## Selecting among crystals of space group Cm that contain phosphorus by formation energy

Which of 11 crystals of space group Cm that contain phosphorus has a formation energy of -0.72 eV/atom, within 0.02 eV/atom? We answer this by calculating the formation energy of one candidate after another with PET-MAD-S 1.6 in UPET.

For each candidate, the volume per atom from earlier calculations is given below.

```
candidate	volume per atom (Å³)
In6Sb3As2P	31.1
Ga4In4As3P5	23.8
Al7AsP6	20.8
In8SbAs6P	28.8
Ga7Sb3P4	23.6
GaIn2Sb2P	29.5
In4Sb3P	32.4
Al5InSbAs3P2	23.9
In5SbAs3P	29.0
Ta3Nb3AsP5	16.1
Al8As5P3	22.0
```

Among crystals of space group Cm that contain phosphorus, a larger volume per atom mostly goes with a higher formation energy, according to earlier results. The search uses this trend.

We start with Ta3Nb3AsP5, which gives -1.00 eV/atom.

Being below the target, the result calls for a larger volume per atom. The next candidate, Al8As5P3 at 22.0 Å³, gives -0.65 eV/atom.

Drawing a straight line through the last two points gives a volume per atom of about 20.8 Å³ for the target. Al7AsP6, with 20.8 Å³, is the nearest of those left and gives -0.72 eV/atom.

The search is thus complete after three runs, with this crystal as the result.